## Locating a crystal with a set formation energy among crystals of space group R3m

Objective: a formation energy of −0.76 eV/atom ± 0.04 eV/atom among 8 crystals of space group R3m. Method: r2SCAN in the unnamed plane-wave code, one candidate per run. The table below gives the mean atomic mass of every candidate, known in advance.

| candidate | mean atomic mass (u) |
|---|---|
| YSc3InN5 | 40.9 |
| Sc3GaInN5 | 38.9 |
| Be4CdSe2S3 | 40.3 |
| Nb2AlC | 56.2 |
| HfMoC | 95.5 |
| In2SbAs | 106.6 |
| AlCuSeS | 50.4 |
| InBiSbAs | 130.1 |

The choice of candidates follows a trend seen earlier for crystals of space group R3m. Where the mean atomic mass is higher, the formation energy is mostly higher as well.

1. First candidate: Sc3GaInN5. Calculated formation energy: −1.30 eV/atom.
2. The result is too low. Nb2AlC, with a higher mean atomic mass (56.2 u), follows and gives −0.62 eV/atom.
3. Linear estimate from the last two points: mean atomic mass about 52.6 u. The closest remaining candidate is AlCuSeS, at 50.4 u, which yields −0.79 eV/atom.

This crystal meets the target, and no further candidates need to be checked.